Screening of films that contain zinc for a target ionisation energy

For 10 films that contain zinc, the ionisation energy is computed one by one with PBEsol+D3 using SIESTA, until a value of 8.363 eV within 0.040 eV is found. In the following table, the band gap known from earlier calculations is shown for each candidate.

```
candidate        crystal structure                    film  band gap (eV)
Zn2CdO3(110)                Cmc2_1                  10.1 Å          0.917
Zn2TeSe(10-10)                   –  7 Å, Se at the surface          2.150
ZnF2(110)                   rutile                   6.8 Å          3.731
MgZnSe2(11-20)                 R3m                   4.1 Å          2.945
ZnHg2Te3(010)                 Imm2                   6.9 Å          1.339
ZnS(110)               zinc blende                   3.9 Å          3.195
ZnTe(10-10)                      –  7 Å, Te at the surface          1.942
K2Zn6O7(100)              P4_2/mnm                  10.8 Å          1.224
ZnO(110)               zinc blende                   6.4 Å          1.595
Zn3Te2Se(11-20)               P3m1                   8.5 Å          1.941
```

For films that contain zinc, a higher ionisation energy has mostly been found together with a larger band gap in earlier results, and candidates are chosen on this basis.

The search is begun with ZnO(110), for which 5.894 eV is obtained.

The value falls short of the target. Next, ZnF2(110) is chosen for its larger band gap (3.731 eV), and 8.360 eV is obtained.

ZnF2(110) meets the target with 8.360 eV, after two runs.